The task is to find the pressure at which the lattice parameter c of GaIn3Te4 (I422) reaches 7.1911 Å, within 0.0030 Å. We answer this with MACE-MPA-0 calculations in MACE. The available settings are 0, 0.5, 1 and 1.5 GPa. Nothing in between can be computed.

The first setting is 0 GPa, which gives 7.2473 Å. The result so far is too high. Since pressure usually shortens the lattice parameters, the next run uses 1 GPa, which gives 7.2071 Å. A straight line through the last two runs reaches the target at about 1.40 GPa. The nearest setting available is 1.5 GPa, which gives 7.1909 Å. That falls within the tolerance, so the search is finished.

All runs from this page are collected below, in the order in which they were done.

\begin{tabular}{lr}
\hline
pressure (GPa) & c (Å) \\
\hline
0 & 7.2473 \\
1 & 7.2071 \\
1.5 & 7.1909 \\
\hline
\end{tabular}